Task for CuI (zinc blende): tune the pressure until the density hits 8.7 g/cm³, within 0.2 g/cm³. All runs use PBE in the unnamed code. The only settings we can calculate are -2, -1, 0, 3, 7, 15, 30, 50 and 75 GPa.

We start at 0 GPa and get 5.6 g/cm³. The value so far is too low. Since pressure raises the density, the next run moves to 30 GPa, which gives 7.8 g/cm³. From the last two runs a straight line gives roughly 42.3 GPa. We take 50 GPa as the nearest setting. Result: 8.6 g/cm³. The value is close enough to 8.7 g/cm³, so the search closes after three runs.